Question: which of 12 crystals of two elements has a band gap of 1.745 eV, within 0.100 eV? The band gap is calculated for one candidate at a time, with LDA in GPAW with local orbitals. All calculations start from structures relaxed with r2SCAN+rVV10. Listed below is the mean atomic mass of every candidate, known in advance.

```
candidate,mean atomic mass (u)
GeS (zinc blende),52.34
CuO (P4/nmm),39.77
SnSe (Pnma),98.84
MgC2 (rutile),16.11
B2O3 (R-3c),13.92
GeSe (Pnma),75.80
GeS (rock salt),52.34
GeS (Pnma),52.34
BP (Fmm2),20.89
CuO (Cmce),39.77
BeC2 (rutile),11.01
BN (Fmm2),12.41
```

Choice of candidate uses a trend from earlier results: among crystals of two elements, those with a higher mean atomic mass mostly have a smaller band gap.

First candidate: SnSe, with a band gap of 0.578 eV.

The result is below target. Next comes GeSe, whose mean atomic mass is lower at 75.80 u, and it gives 0.779 eV.

The result lies below the target. The next candidate therefore has a lower mean atomic mass: GeS (zinc blende), at 52.34 u, which gives 0.000 eV.

GeS (zinc blende) does not fit the trend and moves the value away from the target. The mean atomic mass cannot be the whole story. To bring the value up, BP is chosen (mean atomic mass 20.89 u, lower). Result: 0.162 eV.

The result is below target. Next comes BeC2, whose mean atomic mass is lower at 11.01 u, and it gives 1.738 eV.

It meets the target of 1.745 eV. This is the crystal sought.